Our aim was to locate the biaxial strain in the (100) plane at which CsPbBrCl2 (P4/mmm) has a band gap of 1.92 eV, allowing a deviation of 0.01 eV, and we did this through a series of PBE calculations in Quantum ESPRESSO. Only the settings -2.4, -1.2, 0, +1.2 and +2.4 % were available for runs, and no values between them have been computed.

We began at -1.2 % and obtained 1.85 eV. The result lay too low. To learn which way to move, we ran a second calculation at -2.4 %, giving 1.79 eV. A linear estimate from the latest two points places the target at roughly +0.2 %, and the run at the nearest setting, 0 %, returned 1.89 eV. The last two runs, joined by a straight line, point to about +0.7 %. At +1.2 %, the nearest setting we could use, the calculation gave 1.93 eV. Since this is within the tolerance, the search was complete.